Target: a volume per atom of 11.96 Å³ (tolerance 0.03 Å³) for Hf6CN5 (C2/m), adjusted through the share of Hf replaced by Zr. Method: PBEsol, VASP. The computed settings are restricted to 0, 16.7, 66.7, 83.3 and 100 %.

A first run was made at 0 %. It gives 11.47 Å³. An end setting was used first and its value is too low. Only one side is left to search, and 66.7 % comes next, with 11.80 Å³. From a straight line through the previous two runs, the target is expected at about 99 %. The next run was therefore made at 100 % and gives 11.97 Å³. This meets the target within the tolerance, so the search terminates.